**Pressure and the density of LaAl3C3 (P6_3/mmc)**

This section determines the pressure at which the density of LaAl3C3 (P6_3/mmc) reaches 4.474 g/cm³, within 0.010 g/cm³. The question is answered by calculations with PET-OMat-S in UPET 0.3.1. Only the settings 0, 3, 6 and 9 GPa are accessible to calculation.

The search begins at 6 GPa, where the result is 4.648 g/cm³. The result so far is too high. The relation that pressure raises the density determines the side on which the search continues, and the calculation at 3 GPa yields 4.562 g/cm³. According to a linear estimate from the last two runs, the target lies at about -0.1 GPa. The calculation is carried out at 0 GPa, the nearest available setting, and produces 4.471 g/cm³. With this result the target of 4.474 g/cm³ is met within the tolerance, and the search is complete.